**Finding the share of Sb replaced by As at which GaIn4Sb5 (Imm2) reaches a target lattice parameter a**

Target: a lattice parameter a of 4.440 Å ± 0.010 Å for GaIn4Sb5 (Imm2). Runs with MACE-MPA-0+D3(BJ) in MACE vary the share of Sb replaced by As until the target is met. Runs are possible only at 0, 40, 60, 80 and 100 %.

A run at 100 % opens the search with 4.267 Å. The first run sits at an end of the available range, and its value is too low. This leaves settings on one side only. The next run uses 80 % and gives 4.323 Å.

The linear estimate from the last two runs is about 38 %. We run at 40 %, the closest available setting, and get 4.440 Å. This lies within the tolerance, so the search ends after three runs.